## Lattice parameter a of HfB2 (P6/mmm) as a function of pressure

Problem: find the pressure at which the lattice parameter a of HfB2 (P6/mmm) reaches 3.09 Å within 0.01 Å. The lattice parameter a is calculated with PBEsol in Quantum ESPRESSO. The set of permitted settings is restricted to 0, 2.5, 5 and 10 GPa.

Starting at 0 GPa, the result is 3.13 Å. Present result: too high. Relevant relation: pressure usually shortens the lattice parameters. Next setting: 2.5 GPa. Result at 2.5 GPa: 3.12 Å. The linear estimate based on the last two runs is 10.0 GPa. At 10 GPa, the nearest setting available, the result is 3.09 Å. The deviation from 3.09 Å is within the tolerance. The search is complete after three runs.